For NaZnAs (P4/nmm), the biaxial strain in the (001) plane giving a maximum zone-centre phonon frequency without LO shift of 215.8 cm⁻¹ within 0.5 cm⁻¹ is sought by calculation (PBEsol, VASP). Runs can be set up at 0, +0.75, +1.5 and +2.25 %. Intermediate settings are not possible.

Run 1, at 0 %, gives 225.5 cm⁻¹. The starting setting was the end of the available range, and its value was too high. The search can move in one direction only. Next: +1.5 %, giving 218.4 cm⁻¹. Straight-line estimate: +2.05 %. Next run at the nearest available setting, +2.25 %. Result 216.0 cm⁻¹. The target was 215.8 cm⁻¹, and this result is within tolerance. Done.

For reference, the full sequence of runs is tabulated below.

```
strain (%)	max. phonon at Γ, no LO shift (cm⁻¹)
0	225.5
1.5	218.4
2.25	216.0
```